Among 11 crystals that contain aluminium, I look for one with a band gap of 4.730 eV, within 0.200 eV, calculating one candidate at a time with HSE06@PBE in GPAW 26.7.0. Before these calculations, r2SCAN serves to relax the crystal structures. I start from the known mean atomic mass of the candidates, listed here.

| candidate | mean atomic mass (u) |
|---|---|
| Al2HgS4 (I-4) | 54.68 |
| Al2Cl3F3 (Fmmm) | 27.16 |
| Al2O3 (C2/m) | 20.39 |
| AlBN2 (Pmc2_1) | 16.45 |
| AlP (zinc blende) | 28.98 |
| AlGa3Sb2As2 (Amm2) | 78.69 |
| AlGa4As4P (Imm2) | 63.65 |
| AlGa3InBP6 (P1) | 45.64 |
| Y3Al2BN6 (P3m1) | 34.63 |
| Al2GaSbAs2 (I-4m2) | 65.88 |
| AlGaSbAs (R3m) | 73.35 |

I let earlier results for crystals that contain aluminium guide the choice. In those, the band gap is mostly smaller where the mean atomic mass is higher.

1. I start with Al2O3, which gives 6.591 eV.
2. The value is too high. Next is AlGa3InBP6, with a higher mean atomic mass of 45.64 u, and it gives 1.915 eV.
3. The linear estimate from the last two results points to a mean atomic mass of about 30.44 u. AlP is nearest among those left, with 28.98 u, and comes out at 2.310 eV.
4. Too low, so I move to a lower mean atomic mass. Al2Cl3F3 has 27.16 u and comes out at 3.778 eV.

The search stops here. Going by the results and the rule that guides the search, the crystal we want has a mean atomic mass from 20.39 u to 27.16 u. No remaining candidate falls there, and the nearest value I find is 3.778 eV, for Al2Cl3F3.